**Choosing from films that contain gallium by ionisation energy**

Among 12 films that contain gallium, the aim is one with an ionisation energy of 6.02 eV, within 0.10 eV. Candidates are calculated one after another with HSE06+D3(BJ) in VASP 6.6.1. These values rest on structures relaxed with PBEsol. Below is the band gap of each candidate, taken from earlier calculations.

```
candidate          crystal structure                     film  band gap (eV)
GaCuSe2(110)                   I-42d                    5.9 Å          1.463
Ga3InSbAs3(010)                   Cm                   10.4 Å          1.257
AlGa3As2P2(11-20)                R3m                    9.8 Å          1.470
Ga3AlAs4(11-20)                 P3m1                    4.0 Å          2.538
Al2Ga3Sb5(100)                  Imm2                    8.7 Å          1.209
GaInSeS(100)                  Pmn2_1                    5.8 Å          1.274
GaInAsP(11-20)                  P3m1                    8.1 Å          2.115
AlGaSbP(11-20)                  P3m1                    6.1 Å          1.033
Ga2O3(100)                         –  12 Å, Ga at the surface          4.046
GaInSb2(100)                  Pmn2_1                    6.7 Å          1.092
Ga3InO6(100)                       –  12 Å, In at the surface          3.746
AlGaPN(11-20)                   P3m1                    7.0 Å          2.022
```

The choice of candidates rests on earlier results for films that contain gallium: those with a larger band gap mostly have a higher ionisation energy.

1. First candidate: GaInSb2(100), giving 5.27 eV.
2. Below the target. AlGaPN(11-20) has a larger band gap, 2.022 eV, and gives 5.85 eV.
3. The linear estimate from the last two results is a band gap of about 2.295 eV. The closest remaining candidate is GaInAsP(11-20), at 2.115 eV, giving 5.59 eV.
4. Contrary to expectation from band gap, the result for GaInAsP(11-20) lies further from the target. The search continues with another candidate. Since the value is too low, the next choice is Ga3AlAs4(11-20), whose band gap is larger at 2.538 eV. The result is 6.00 eV.

This is the crystal I was looking for, so the search ends here.